**Finding the biaxial strain in its plane that gives Ge2SeS (single layer) a target electron affinity**

This search asks at which biaxial strain in its plane the electron affinity of Ge2SeS (single layer) reaches 3.519 eV, within 0.010 eV. WC calculations in SIESTA answer it. For this question, the data set offers runs at 0, +1, +2 and +4 % and nowhere else.

The search begins at 0 %, which gives 3.402 eV. The search opens at the extreme setting, and the result falls short of the target. Settings on one side are all that is left, and the next run, at +2 %, yields 3.560 eV. With the target between the values at 0 % and +2 %, we try +1 % next. It gives 3.487 eV. No setting meets the target. The results at +1 % and +2 %, two neighbouring settings, bracket 3.519 eV, but neither lies within the tolerance. The closest is +1 %, with 3.487 eV, and a straight line between the two results reaches the target at about +1.4 %.